To find the share of Ni replaced by Pd for which the lattice parameter c of Fe2CoNi (Pmma) is 10.062 Å (within 0.020 Å), I ran a series of PBEsol calculations in VASP. Only 0, 25, 50 and 75 % can be used as settings.

A first run at 0 % results in 9.932 Å.

The value from the first run, taken at an end of the range, was too low. The settings left to try all lie on the same side of it. Of these, 25 % is next, with a result of 10.066 Å.

This is within the tolerance of the target, so I stopped the search here.

Interpolated between the calculated points, the setting for exactly 10.062 Å is roughly 24.3 %.